**Finding the pressure that gives AlIn5P6 (P-4m2) a desired minimum direct gap**

This section seeks the pressure at which AlIn5P6 (P-4m2) attains a minimum direct gap of 1.092 eV, to within 0.020 eV, using PBEsol as implemented in VASP 6.6.1. Calculations are available only at 0, 1.5, 3 and 6 GPa, so the answer can be given only in terms of these settings.

At 0 GPa, the initial run produces 0.884 eV.

With the first run at one end of the range producing a value that was too low, only settings lying on one side were left to examine. Of these, 3 GPa came next, and the result was 1.102 eV.

No further calculation is required, as this result already lies within the tolerance.